Reaching a target volume per atom in AlFe (CsCl type) by adjusting the biaxial strain in the (001) plane

For AlFe (CsCl type), the aim is a volume per atom of 11.965 Å³, within 0.010 Å³. The biaxial strain in the (001) plane is varied, and each setting is calculated with PBE in VASP. Calculations are available only at -0.8, 0, +0.8 and +1.6 %.

The search begins at 0 %, which yields 11.868 Å³. The value so far is too low. It is known that stretching a crystal usually gives it more volume. The next run therefore uses +0.8 %, which gives 11.959 Å³. The target of 11.965 Å³ is thus met within the tolerance. The search ends after two runs.